## Solution: choosing the biaxial strain in the (0001) plane that gives ZrHf4C5 (R-3m) its wanted mean nearest-neighbour distance

The task is to find the biaxial strain in the (0001) plane at which ZrHf4C5 (R-3m) has a mean nearest-neighbour distance of 2.347 Å, within 0.002 Å. The runs use PET-OMat-S in UPET 0.3.1. Only the following settings are available: -2, -1, 0, +1 and +2 %.

The first run, at 0 %, gives 2.326 Å. The value so far is too low. Since stretching a crystal usually moves its atoms apart, the next setting is +1 %, which gives 2.337 Å. The straight line through the last two points meets the target near +1.9 %. Next, then, is +2 %, with 2.348 Å. This is within the tolerance, so the search ends here.